### Searching among films with (0001) faces that contain nickel for a prescribed work function

Which of 10 films with (0001) faces that contain nickel has a work function of 5.03 eV, within 0.04 eV, is examined here with PBEsol in GPAW, the work function being calculated for one candidate at a time.

The mean nearest-neighbour distance of each candidate, known from earlier calculations, is listed in the following table.

| candidate | crystal structure | film | mean nearest-neighbour distance (Å) |
|---|---|---|---|
| Ni3S2(0001) | R32 | 7.0 Å | 2.19 |
| AlIn2Ni2(0001) | – | 10 Å, Al at the surface | 2.51 |
| CoNi2(0001) | P-3m1 | 12.0 Å | 2.43 |
| In2Ni2Au(0001) | – | 10 Å, Au at the surface | 2.53 |
| Co3Ni2(0001) | – | 10 Å, Ni at the surface | 2.43 |
| Ni3Sn(0001) | P6_3/mmc | 6.3 Å | 2.53 |
| NiSi2(0001) | CdI2 type | 10.6 Å | 2.37 |
| GaIn2Ni2(0001) | – | 10 Å, Ga at the surface | 2.52 |
| In3Ni2(0001) | – | 10 Å, In at the surface | 2.62 |
| CoNi(0001) | – | 8 Å, Ni at the surface | 2.42 |

Earlier results for films with (0001) faces that contain nickel show that those with a larger mean nearest-neighbour distance mostly have a smaller work function. This trend was used to guide the choice of candidates.

For In3Ni2(0001), the first crystal calculated, the work function comes out as 4.17 eV.

The value is too low, and NiSi2(0001), having a smaller mean nearest-neighbour distance of 2.37 Å, is therefore examined. It gives 5.43 eV.

The value is too high, and AlIn2Ni2(0001), having a larger mean nearest-neighbour distance of 2.51 Å, is therefore examined. It gives 4.37 eV.

Linear estimation based on the previous two results points to a mean nearest-neighbour distance of about 2.42 Å. Accordingly, CoNi(0001), with 2.42 Å, is calculated next, giving 5.09 eV.

This result is too high, so a crystal with a larger mean nearest-neighbour distance is taken next: CoNi2(0001), with a mean nearest-neighbour distance of 2.43 Å. It gives 5.05 eV.

This crystal meets the target within the tolerance and is thus the one being looked for.